The question addressed was at which strain along [0001] under uniaxial stress the minimum direct gap of Ge3N4 (P6_3/m) attains 3.283 eV, within 0.005 eV. It was answered by HSE06@PBE calculations performed with GPAW. The geometries used were obtained from a preceding relaxation with PBE. Runs are available at -1.6, -0.8, 0, +0.8 and +1.6 % only.

A first calculation was made at +0.8 %, yielding 3.230 eV. The first value lies below the target. To establish which way to proceed, a second run was carried out at +1.6 %. The result was 3.192 eV. A straight line through the last two runs reaches the target at about -0.32 %. The nearest available setting, 0 %, was used next and gave 3.261 eV. Drawing a straight line through the last two points yields about -0.51 % for the target. The next run was therefore performed at -0.8 %, giving 3.281 eV. The target of 3.283 eV is thus met within the tolerance, and the search is ended after four runs.